**Searching among crystals that contain boron for a wanted mean nearest-neighbour distance**

We search 13 crystals that contain boron for a mean nearest-neighbour distance of 2.39 Å, within 0.02 Å, running HSE06 in the unnamed code for one candidate at a time.

The mean atomic mass of each candidate is already known and listed below:

| candidate | structure | mean atomic mass (u) |
|---|---|---|
| B2AsN | P-4m2 | 27.64 |
| VB2 | P6/mmm | 24.19 |
| WB2 | P6/mmm | 68.49 |
| LiAgB2Te4 | I-4 | 80.85 |
| GaAg2BSeS3 | P1 | 58.93 |
| TaNbB2 | P4/mmm | 73.87 |
| Ga3InBSb5 | R3m | 94.36 |
| LiBS2 | I-42d | 20.47 |
| Co4BC | Fdd2 | 43.09 |
| Al2B4Sb2AsP3 | Cm | 42.38 |
| TiB | Cmcm | 29.34 |
| VB | Cmcm | 30.88 |
| NiPdB | P4/mbm | 58.64 |

We choose candidates with one rule in mind: in earlier results for crystals that contain boron, those with a higher mean atomic mass mostly had a larger mean nearest-neighbour distance.

We start with NiPdB. Its mean nearest-neighbour distance comes out as 2.11 Å. That's too low, so next is a crystal with a higher mean atomic mass: LiAgB2Te4, at 80.85 u. It gives 2.40 Å. That matches the target within the tolerance. This crystal is the one we were looking for.